For FeB (Pnma), a strain normal to the plane of -2.936 % is wanted, within 0.300 %. The biaxial strain in the (100) plane that gives it is found from PBE calculations in VASP. Only the settings -2.4, -1.2, +1.2 and +2.4 % are available for runs.

At -1.2 %, a first value of 1.411 % is obtained.

The present value is too high. The side to search is set by a known relation: a crystal that is stretched in a plane usually gets thinner across it. Accordingly +2.4 % is used. It yields -2.745 %. This lies within the tolerance of the target. The search is finished after two runs.